Which of 13 crystals of space group I-42d has a band gap of 2.18 eV, within 0.10 eV? We calculate the band gap for one candidate at a time, using LAK in VASP. Before these calculations, the structures had been relaxed with a different method, PBE.

Below is the known mean atomic mass for each candidate.

| candidate | mean atomic mass (u) |
|---|---|
| LiInTe2 | 94.2 |
| MgGeP2 | 39.7 |
| InAgSe2 | 95.2 |
| Si2PbN4 | 45.6 |
| ZnGeP2 | 50.0 |
| AgBO2 | 37.7 |
| MgGeAs2 | 61.7 |
| CdGeP2 | 61.7 |
| InCuSe2 | 84.1 |
| MgHfN2 | 57.7 |
| HfSi2N4 | 41.5 |
| Ge2SiN4 | 32.8 |
| Hf2SiN4 | 63.0 |

Among crystals of space group I-42d, a higher mean atomic mass mostly goes with a smaller band gap. This is known from earlier results. It guided my choice.

First we calculate InCuSe2. It gives 0.22 eV.

This is too low. So we pick a crystal with a lower mean atomic mass: HfSi2N4, with 41.5 u. It gives 3.58 eV.

A linear estimate from the last two results gives a mean atomic mass of about 59.2 u. MgHfN2 is the closest of the remaining candidates, with 57.7 u. It gives 3.20 eV.

Since the result is too high, we look for a higher mean atomic mass. Hf2SiN4 has 63.0 u. Its result is 2.21 eV.

This is within the tolerance of the target. So this is the crystal we were looking for.